Searching crystals that contain titanium for one with the wanted formation energy

I looked for one of 11 crystals that contain titanium with a formation energy of -0.5447 eV/atom within 0.1000 eV/atom, calculating the candidates one by one with PBE in GPAW. The table below gives the mean nearest-neighbour distance for each candidate, taken from earlier calculations.

\begin{tabular}{lrr}
\hline
candidate & structure & mean nearest-neighbour distance (Å) \\
\hline
TiSi2 & Fddd & 2.5441 \\
HfTi2VO8 & Pm & 1.8480 \\
TiAlCoCu & P4mm & 2.5256 \\
TiCu & R-3m & 2.7176 \\
ZrHf2Ti3H6 & Pm & 1.9175 \\
TiGa6W & C2/m & 2.6811 \\
BaTi2SnO6 & P4mm & 2.0184 \\
TiMoPb2O6 & Fm-3m & 2.1616 \\
HfTi2C3 & P-3m1 & 2.2130 \\
Ti4P2C & P-62m & 2.2412 \\
Ti3Zn & Pmm2 & 2.8120 \\
\hline
\end{tabular}

For crystals that contain titanium, previous results suggest that where the mean nearest-neighbour distance is larger, the formation energy is mostly higher too. I let that guide the search. The first candidate was TiGa6W, with a formation energy of -0.1487 eV/atom. Since the result is above the target, I picked TiSi2, whose mean nearest-neighbour distance is smaller, at 2.5441 Å. It came out at -0.5517 eV/atom. So this is the crystal in question, and the search ended after two runs.